Finding a wanted minimum optical phonon frequency among crystals with the half-Heusler structure that contain antimony

The task is to identify, from 11 crystals with the half-Heusler structure that contain antimony, a crystal whose minimum optical phonon frequency equals 141.95 cm⁻¹ within 3.00 cm⁻¹. I proceed candidate by candidate, calculating the minimum optical phonon frequency with PBEsol in GPAW.

The following table summarises the bulk modulus of each candidate, taken from calculations carried out earlier.

```
candidate	bulk modulus (GPa)
ScPtSb	125.08
MnNiSb	130.18
LuPdSb	104.83
CaAuSb	66.05
ScNiSb	116.02
NbFeSb	184.04
InNiSb	97.55
ScPdSb	111.88
LuNiSb	108.70
TaFeSb	192.48
VFeSb	178.70
```

My choice is guided by earlier results for crystals with the half-Heusler structure that contain antimony, in which those with a higher bulk modulus mostly also show a higher minimum optical phonon frequency.

1. A first calculation, for ScNiSb, gives 205.65 cm⁻¹.
2. Too high. The next choice is therefore InNiSb, with a lower bulk modulus of 97.55 GPa. Its result is 143.08 cm⁻¹.

This crystal is the one sought, and two runs were enough to find it.